Crystals that contain nitrogen: looking for a given effective electron mass

This search goes through 12 crystals that contain nitrogen to find one with an effective electron mass of 0.162 mₑ within 0.010 mₑ. Candidates are calculated one by one using PBE+D3(BJ) in SIESTA 5.4.2.

From earlier calculations we already know the minimum direct gap of every candidate. The values are collected here:

```
candidate   structure  minimum direct gap (eV)
GaAlN2            R3m                    2.724
ZnSiN2         Pna2_1                    3.943
LiAlSi2N4         I-4                    3.588
Si2GeSn3N8         Pm                    1.077
AlAgSi2N4         I-4                    2.783
In2NCl            R3m                    0.808
ZnSiN2            R3m                    0.744
GaN          wurtzite                    1.825
GaInN2             Cm                    0.430
AlGa2P2N         Imm2                    0.469
Si2CN4           Aea2                    4.223
Si3N4          P6_3/m                    4.353
```

Among crystals that contain nitrogen, a larger minimum direct gap mostly goes with a larger effective electron mass, according to earlier results. That helps us decide which candidate to try.

First we calculate LiAlSi2N4 and get 0.411 mₑ. The value is above the target, so we go to a smaller minimum direct gap. GaN, with 1.825 eV, gives 0.158 mₑ. This crystal meets the target of 0.162 mₑ within the tolerance, so we stop after two runs.